# Search for a specified volume per atom among crystals that contain niobium

The objective is to find, among 12 crystals that contain niobium, a crystal whose volume per atom is 22.90 Å³ within 0.30 Å³. Each candidate is calculated separately with LDA in VASP. Known values of the mean atomic mass for the candidates are as follows.

| candidate | mean atomic mass (u) |
|---|---|
| HfTiNbWO8 (Pm) | 52.59 |
| TaNbNiMo3 (Cmm2) | 103.40 |
| TaNbP2 (Imm2) | 83.95 |
| TiTaNbVO8 (Cm) | 41.72 |
| NbV2B3 (I4/mmm) | 37.87 |
| Nb3Al (Pm-3n) | 76.43 |
| Nb3Ge (Cu3Au type) | 87.84 |
| Hf3NbSe8 (C2/m) | 105.01 |
| TaNbH2O6 (R-3) | 37.19 |
| Li2TaNbO6 (C2/c) | 38.37 |
| Ta3Nb2C5 (C2/m) | 78.87 |
| HfTiNbN3 (P3m1) | 60.21 |

For crystals that contain niobium, earlier results indicate that the volume per atom is mostly larger where the mean atomic mass is higher. This trend is used to select the next candidate. The search begins with HfTiNbN3. Its volume per atom is calculated as 10.22 Å³. Since the result falls short of the target, the next candidate should have a higher mean atomic mass. This is Hf3NbSe8 (105.01 u), which gives 22.79 Å³. This is the crystal that was sought, and the search ends.